## Matching a wanted change in volume per atom across point defects in crystals that contain tantalum

Which of 14 point defects in crystals that contain tantalum has a change in volume per atom of 3.820 %, within 0.200 %? We calculate the change in volume per atom for one candidate at a time, with r2SCAN+D3(BJ) in GPAW.

The table below shows the distance to the site's neighbours for each candidate, taken from earlier calculations.

| candidate | crystal structure | defect | mean distance to neighbours (Å) |
|---|---|---|---|
| TaMoSeS3 | P3m1 | 16.7% As | 2.5200 |
| Ta2Se | P4/nmm | 25% Sb | 3.0660 |
| TaMo3S8 | P-6m2 | Br-doped, cell of 36 atoms | 2.6237 |
| TaWS4 | P-3m1 | 12.5% As | 2.7821 |
| TaWSeS3 | P3m1 | 16.7% P | 2.4408 |
| TaWSe2S2 | P-6m2 | P-doped, cell of 24 atoms | 2.3886 |
| Ta2WMoS8 | Pmm2 | 12.5% Cl | 2.5091 |
| ZrHfTa2Te8 | P2/m | Nb-doped, cell of 24 atoms | 2.8201 |
| TaS2 | CdI2 type | 25% Bi | 2.6824 |
| Ta2W2TeSe7 | Cm | I-doped, cell of 24 atoms | 2.7937 |
| TaMoSe3S | P3m1 | 16.7% P | 2.4434 |
| TaSe2 | P6_3/mmc | 25% V | 2.5217 |
| TaMoS4 | P-6m2 | I-doped, cell of 24 atoms | 2.7635 |
| TaMoSe2S2 | P-6m2 | P-doped, cell of 24 atoms | 2.4474 |

Earlier data on point defects in crystals that contain tantalum show a trend. Those with a larger distance to the site's neighbours mostly also have a larger change in volume per atom. We let this trend guide the search.

We start with Ta2WMoS8 with 12.5% Cl. The result is -0.357 %. The value falls short. We choose TaWS4 with 12.5% As, whose distance to the site's neighbours of 2.7821 Å is larger. The calculation yields 0.156 %. We need a higher value, so we move to a larger distance to the site's neighbours. Ta2Se with 25% Sb has 3.0660 Å and gives 3.953 %. This is the crystal we are looking for, so the search ends.